The task is to find which of 10 crystals that contain hafnium has a Debye temperature of 220.70 K, within 10.00 K. For this, the Debye temperature of one candidate after another is calculated with PET-OMAD-S, using UPET. The table below gives the mean nearest-neighbour distance for each candidate, as obtained in earlier calculations.

| candidate | mean nearest-neighbour distance (Å) |
|---|---|
| HfTiN2 (P4/mmm) | 2.1819 |
| Zr2HfN3 (P-6m2) | 2.2567 |
| ZrHf4N5 (Immm) | 2.2367 |
| HfInAu (half-Heusler) | 2.7661 |
| HfAlNi2 (Heusler) | 2.6088 |
| Hf3AlC (Cmcm) | 2.3786 |
| HfGaHg (P-6m2) | 2.7560 |
| HfAl3 (Cu3Au type) | 2.8683 |
| HfMo5N6 (C2/m) | 2.1539 |
| Zr3Hf2TiN6 (P3m1) | 2.2228 |

For crystals that contain hafnium, the mean nearest-neighbour distance and the Debye temperature have mostly moved in opposite directions in earlier results: a larger mean nearest-neighbour distance went with a lower Debye temperature. The next candidate is chosen on this basis. The calculation is first made for ZrHf4N5, giving 510.67 K. This result is too high, so a crystal with a larger mean nearest-neighbour distance is chosen next: HfGaHg, whose mean nearest-neighbour distance is 2.7560 Å. It gives 220.86 K. Since the result is close enough to the target, 220.70 K, this crystal is taken as the answer.